**Crystals of space group C2/m screened for effective hole mass**

Among 12 crystals of space group C2/m, I searched for one with an effective hole mass of 3.232 mₑ, within 0.100 mₑ. The calculations used GLLB-SC in GPAW 26.7.0, one candidate per run. Before these calculations, the structures were relaxed with PBE. Here is the minimum direct gap of each candidate, taken from earlier calculations.

| candidate | minimum direct gap (eV) |
|---|---|
| Mg6ZnSnSe8 | 2.0 |
| GePbI4 | 2.6 |
| Mg3Zn2Cd3S8 | 2.0 |
| Al2O3 | 8.0 |
| Sc2Si2O7 | 8.0 |
| SiGe | 1.1 |
| TiZnTl2S4 | 1.1 |
| Sc3InN4 | 2.9 |
| TiO2 | 5.1 |
| HfTi3O8 | 3.9 |
| Mg3Zn2Be3S8 | 3.2 |
| Sc2GaN3 | 2.6 |

The choice was guided by earlier results for crystals of space group C2/m. In those, a larger minimum direct gap mostly came with a larger effective hole mass.

I started with Mg3Zn2Be3S8, which gives 0.842 mₑ.

Too low, so I picked TiO2, whose minimum direct gap is larger at 5.1 eV. Its result is 4.163 mₑ.

A straight line through the last two points suggests a minimum direct gap of about 4.6 eV. So I took HfTi3O8, at 3.9 eV, the closest remaining match. That gives 3.208 mₑ.

This is the one. The search among the crystals stops here.